## Going through titanium vacancies for one with the wanted defect formation energy

Goal: find which of 9 titanium vacancies has a defect formation energy of 13.78 eV, within 0.50 eV. We calculate the defect formation energy one candidate at a time with SevenNet-0 in SevenNet 0.13.0. Each candidate's maximum shift of a host atom is known from previous calculations and listed below.

| candidate | crystal structure | defect | max. shift of a host atom (Å) |
|---|---|---|---|
| Li4TiO4 | Cmcm | Ti vacancy, cell of 35 atoms | 0.3 |
| Zr2TiSe6 | – | Ti vacancy, sheet, cell of 35 atoms | 0.2 |
| Zr3TiC4 | Pm-3m | Ti vacancy, cell of 31 atoms | 0.2 |
| TiGa3 | Cu3Au type | Ti vacancy, cell of 31 atoms | 0.0 |
| Ti3CN2 | P-3m1 | Ti vacancy (site 1 of 3), cell of 47 atoms | 0.1 |
| TiSi2 | Fddd | Ti vacancy, cell of 35 atoms | 0.1 |
| BaSrTi2O6 | P4mm | Ti vacancy (5-fold site), cell of 29 atoms | 0.3 |
| TiAl3O6 | R3 | Ti vacancy, cell of 39 atoms | 0.3 |
| TiIrO4 | Pmmm | Ti vacancy (site 1 of 2), cell of 23 atoms | 0.2 |

For titanium vacancies, past results show maximum shift of a host atom and defect formation energy mostly rising together: a larger maximum shift of a host atom, a higher defect formation energy. That steers the search. Run 1 is the Ti vacancy in TiGa3, and the defect formation energy comes out as -0.10 eV. Too low, so we chose the Ti vacancy in BaSrTi2O6, with a larger maximum shift of a host atom of 0.3 Å. It gives 13.73 eV. That matches 13.78 eV within the tolerance, so this is our crystal.